Search for the share of Si replaced by Ti that gives SiO2 (P6_3/mmc) a target band gap

The question is at which share of Si replaced by Ti the band gap of SiO2 (P6_3/mmc) reaches 6.491 eV, within 0.100 eV. Calculations with evGW0@r2SCAN in VASP answer it. The geometries come from a prior relaxation with HSE06. The set of accessible settings is limited to 0, 25, 50, 75 and 100 %.

The first run is made at 0 %. It gives 8.896 eV. Run 1 used the outermost setting. The value was above the target. Settings past this end do not exist. The search therefore continues inward with 25 %. This run gives 8.358 eV. Moving on in the same direction, the next run is at 75 %. The result is 6.899 eV. Drawing a straight line through the last two runs puts the target at about 89 %. The run is made at 100 %, as close as possible. It gives 6.480 eV. This lies within the tolerance. The search ends after four runs.